Screening of crystals that contain scandium for a given effective hole mass

Calculations with PBE in GPAW are used to find which of 9 crystals that contain scandium has an effective hole mass of 1.918 mₑ to within 0.040 mₑ, treating one candidate at a time. Prior to these calculations, the structures had been relaxed with PBEsol.

For each candidate, the minimum direct gap has already been calculated. The values are as follows.

| candidate | structure | minimum direct gap (eV) |
|---|---|---|
| YScH6O6 | P-6 | 4.27 |
| ScNbO4 | P-4m2 | 2.21 |
| CaScBiTe2Se2 | P2/m | 0.83 |
| ScAlN2 | P-4m2 | 2.92 |
| ScAlP2 | P-4m2 | 1.35 |
| ScAlAs2 | P-4m2 | 1.29 |
| Sc3Al2InN6 | P3m1 | 1.40 |
| ScGaCu2Se4 | I-4 | 1.15 |
| ScInN2 | I-42d | 2.37 |

Earlier results show a trend for crystals that contain scandium: those with a larger minimum direct gap mostly have a larger effective hole mass. Candidates are chosen with this in mind. The first calculation concerns ScAlAs2. Its effective hole mass comes out at 0.858 mₑ. Since the value falls short of the target, the next candidate should have a larger minimum direct gap. The calculation for ScAlN2, whose minimum direct gap is 2.92 eV, gives 1.910 mₑ. The crystal thus meets the target of 1.918 mₑ, and the search concludes.